Picking a crystal from the crystals of three elements by its band gap

I am searching 9 crystals of three elements for a band gap of 1.06 eV, within 0.10 eV, calculating one candidate at a time with PBE+D3 in CP2K 2026.2. I collected the formation energy of the candidates from earlier calculations:

| candidate | formation energy (eV/atom) |
|---|---|
| LaCuO2 (R-3m) | -2.2294 |
| BaLiBi (P-62m) | -0.8427 |
| GaGeSn2 (Cm) | 0.0702 |
| CsPbI3 (cubic perovskite) | -1.3523 |
| K5NaSe3 (P-62m) | -0.9814 |
| MgZnCl4 (Cmmm) | -1.5038 |
| CuSnO2 (P4mm) | -0.7351 |
| Ca2ZnBi2 (Ibam) | -0.6461 |
| BaAu2Se2 (I4/mmm) | -0.6733 |

For crystals of three elements, earlier results suggest that when the formation energy is higher, the band gap is mostly smaller. That guides my next pick. Starting with LaCuO2, I get a band gap of 2.65 eV. To bring the value down I chose CsPbI3, whose formation energy of -1.3523 eV/atom is higher. Its result is 1.09 eV. Good enough: this crystal meets the target, and it took two runs.